In this exercise, the biaxial strain in the (001) plane is varied until the strain normal to the plane of WMoO6 (Pm) lies within 0.50 % of 5.74 %. The strain normal to the plane is calculated with rVV10 in the unnamed plane-wave code. Runs can only be set up at the following settings: -3, -1.5, +1.5 and +3 %.

Starting at +3 %, the result is −4.08 %. So far the result is too low, and it is known that a crystal that is stretched in a plane usually gets thinner across it. The search therefore continues with −1.5 % and obtains 2.46 %. Taking a straight line through the last two points, the target falls at about −3.8 %. Running at the nearest setting, −3 %, gives 5.40 %. The target of 5.74 % is now met within the tolerance, and the search is complete.